## Selecting one of the point defects in crystals that contain antimony by its change in volume per atom

In this exercise, the change in volume per atom of 13 point defects in crystals that contain antimony is calculated candidate by candidate with PBE+D3(BJ) in Quantum ESPRESSO, until one is found at -4.9 % within 0.3 %.

Earlier calculations provide the distance to the site's neighbours for every candidate. These values are collected below.

| candidate | crystal structure | defect | mean distance to neighbours (Å) |
|---|---|---|---|
| Sr4Sb2O | I4/mmm | 25% Bi | 2.6087 |
| Bi2Sb2Se3S3 | Pm | 16.7% P | 2.6749 |
| BiSbTe2S | R3m | P-doped, cell of 35 atoms | 2.8781 |
| BiSbTe3 | R-3m | 16.7% P | 2.7349 |
| SbSBr | Pnma | As-doped, cell of 24 atoms | 2.7292 |
| BiSb3Te3Se3 | R3m | As-doped, cell of 30 atoms | 2.7884 |
| Ga3SbAs2 | P3m1 | 25% C | 2.2168 |
| Sb2Se3 | R-3m | I-doped, cell of 35 atoms | 3.2005 |
| Sb2AsS2 | C2/m | Te-doped, cell of 30 atoms | 2.8296 |
| Sb2TeSe2 | R-3m | Pb-doped, cell of 35 atoms | 3.1002 |
| AlGa3Sb4 | P-43m | 25% Ge | 2.4741 |
| SbSI | Pnma | Bi-doped, cell of 24 atoms | 2.7452 |
| BiSb5Te6 | P3m1 | 6.67% Ge | 2.7770 |

For point defects in crystals that contain antimony, earlier results indicate that the change in volume per atom is mostly larger where the distance to the site's neighbours is larger. The choice of candidate is guided accordingly. The search starts at Te-doped Sb2AsS2, whose calculated change in volume per atom is 0.7 %. This is too high, so a crystal with a smaller distance to the site's neighbours is taken next: AlGa3Sb4 with 25% Ge, with a distance to the site's neighbours of 2.4741 Å. It gives -5.0 %. The result matches the target of -4.9 % within the tolerance, so this is the crystal we were looking for.